### How the lattice parameter c of MgGeO3 (C2/c) depends on share of Mg replaced by Zn: status of the search

For MgGeO3 (C2/c), I want to know at which share of Mg replaced by Zn the lattice parameter c equals 5.5166 Å to within 0.0100 Å. I run SevenNet with SevenNet-l3i5 at a series of settings to find out. For this question I am limited to the settings 0, 25, 50, 75 and 100 %, and I cannot place runs between them.

My first calculation was at 0 %. The result is 5.2282 Å. First run: extreme setting, value too low. Remaining settings lie on one side. Run at 25 % gives 5.2336 Å.

The change was in the right direction but too small. At 50 %, further along, the result is 5.2728 Å. The result is still short of the target, so I went further, to 100 %. The result there is 5.5161 Å. This is within the tolerance, so I stopped the search after four runs.